Goal: find which of 11 films that contain tantalum has an electron affinity of 4.1 eV, within 0.1 eV. We calculate the electron affinity one candidate at a time with PBE in SIESTA.

The table lists the band gap of every candidate, taken from earlier calculations.

```
candidate          crystal structure                    film  band gap (eV)
Ta3In3Se4O8(001)                   –  8 Å, Se at the surface          0.394
LiTaO3(11-20)                    R3c                   5.1 Å          3.816
TiTaO4(010)                     Cmmm                   3.4 Å          0.250
Ta2O5(110)                      Cmmm                  11.1 Å          2.252
LaTaN2F2(110)                 Cmc2_1                   3.7 Å          2.647
ScTaPd2Sn2(11-20)                R3m                   4.5 Å          0.240
MgTa2O6(001)                P4_2/mnm                  13.9 Å          2.741
ScTaO4(010)                     C2/c                  10.8 Å          3.586
BaTa2O6(100)                    Pbam                   6.1 Å          2.685
YTaPb2O6(010)                   Amm2                  12.4 Å          2.503
Ta2ZnO6(001)                      C2                  17.5 Å          3.909
```

For films that contain tantalum, earlier results link a larger band gap to a smaller electron affinity in most cases. That guides which candidate comes next.

We start with YTaPb2O6(010) and get 3.1 eV. Since the value is too low, we try Ta2O5(110), which has a smaller band gap (2.252 eV). Result: 4.1 eV. That matches 4.1 eV, and the search ends with this crystal after two runs.